The question is which thickness of a film with (100) faces brings the ionisation energy of GeO2 (rutile) to 8.11 eV, within 0.02 eV. Calculations with PBE+D3(BJ) in SIESTA answer it. The geometries are PBE-relaxed. The available settings are 4.5, 6.7, 9 and 11.2 Å. No others can be run.

Starting at 6.7 Å yields 8.21 eV. The value is too high, and one run gives no direction. So the next run is at 4.5 Å. It gives 8.39 eV. That step led away from the target. A run on the other side, at 9 Å, gives 8.11 eV. This meets the target of 8.11 eV within the tolerance. The search stops after three runs.